We ask at which pressure the c-axis Drude plasma energy of NiS (NiAs type) reaches 5.792 eV, within 0.006 eV, and answer this with PBEsol calculations in VASP 6.6.1. No settings other than 0, 5, 10 and 15 GPa were considered in the runs.

We begin at 0 GPa, where the calculation yields 5.729 eV.

A value that is too low at the very end of the range leaves only one direction open. The search accordingly moves to 5 GPa, where the result is 5.757 eV.

Fitting a straight line to the last two results gives an estimate of about 11.3 GPa. The nearest available choice is 10 GPa, where the calculation returns 5.796 eV.

With the result now inside the tolerance, the search ends. It required three runs in all.